### Finding the biaxial strain in the (001) plane that gives TiO2 (I4_1/amd) a target in-plane stress

Task: find the biaxial strain in the (001) plane at which the in-plane stress of TiO2 (I4_1/amd) reaches 6.3 GPa, within 0.7 GPa. Each run calculates the in-plane stress with PET-OMAD-S in UPET. Runs are possible only at -2.4, -1.2, +1.2 and +2.4 %.

Run 1 at -2.4 %: -6.5 GPa. The value is too low, and more stretching needs more tensile stress. The next setting is therefore -1.2 %, with a result of -3.4 GPa.

From a straight line through the last two results, the target lies near +2.6 %. At +2.4 %, the closest available setting, the result is 6.8 GPa. This is within the tolerance, so the search ends.